### A survey of films that contain aluminium for a target ionisation energy

There are 11 films that contain aluminium to choose from, and the aim is an ionisation energy of 6.03 eV, within 0.07 eV. Each candidate's ionisation energy is computed separately at the HSE06@PBE level in GPAW 26.7.0. Before these calculations, the structures were relaxed using r2SCAN.

The band gap of every candidate is already known from previous calculations. The values are as follows.

\begin{tabular}{lrrr}
\hline
candidate & crystal structure & film & band gap (eV) \\
\hline
AlGaS3(010) & Cc & 12.8 Å & 3.2 \\
Al4AsP3(010) & Cm & 9.8 Å & 1.7 \\
Ga3AlAs4(11-20) & P3m1 & 4.0 Å & 2.6 \\
Al2InP3(100) & Imm2 & 4.0 Å & 3.0 \\
AlGa2Sb3(11-20) & P3m1 & 4.4 Å & 1.7 \\
Al2SbP(11-20) & P3m1 & 14.3 Å & 1.3 \\
AlB2N3(010) & Cc & 4.0 Å & 3.9 \\
Al3As2P(100) & I-4m2 & 4.0 Å & 2.8 \\
AlB3P2N2(010) & Cm & 6.1 Å & 1.8 \\
Al2InSb3(010) & Imm2 & 20.2 Å & 1.2 \\
AlGa3P2N2(010) & Cm & 8.8 Å & 2.3 \\
\hline
\end{tabular}

Among films that contain aluminium, a larger band gap has generally gone together with a higher ionisation energy in earlier results. The search makes use of this.

The calculation for AlGa3P2N2(010), the first candidate, yields 5.95 eV. The value lies below the target, and Ga3AlAs4(11-20), whose band gap of 2.6 eV is larger, is tried next. The result is 5.98 eV. This is the crystal that was sought, and the search ends after two runs.